We want the share of Ga replaced by Al at which Ga3In3Se4S2 (Cm) has a lattice parameter a of 16.312 Å, with a tolerance of 0.008 Å. Each run is a PBE+D3(BJ) calculation in VASP 6.6.1. For this question, the set of allowed settings is fixed: 0, 33.3, 66.7 and 100 %.

The first run, at 33.3 %, gives 16.382 Å. This is too high. One run does not show which direction to go, so a second run is made at 100 %. It gives 16.468 Å. The last step went the wrong way. The next run is on the other side, at 0 %. It gives 16.312 Å. This is within the tolerance, so the search ends.